The question addressed is which share of Hf replaced by Zr gives HfO2 (P4_2/nmc) a maximum zone-centre vibration frequency of 685.05 cm⁻¹ to within 0.70 cm⁻¹. The answer comes from a series of PBE calculations in the unnamed plane-wave code. The available settings are 0, 25, 50, 75 and 100 %, and runs at any other setting are not possible.

Starting at 0 %, the workflow obtains 693.81 cm⁻¹. With the starting setting at the edge of what is available and its result above the target, the search can only proceed in one direction. It moves to 50 %, where the calculation returns 687.00 cm⁻¹.

From the last two points, a linear estimate places the target at roughly 64 %. The run at 75 %, the closest setting on offer, returns 684.94 cm⁻¹. The value is close enough to the target, and the workflow ends the search at this point.

The following table gathers the runs from the preceding steps, kept in the order in which they were made.

| share replaced (%) | max. vibration at Γ (cm⁻¹) |
|---|---|
| 0 | 693.81 |
| 50 | 687.00 |
| 75 | 684.94 |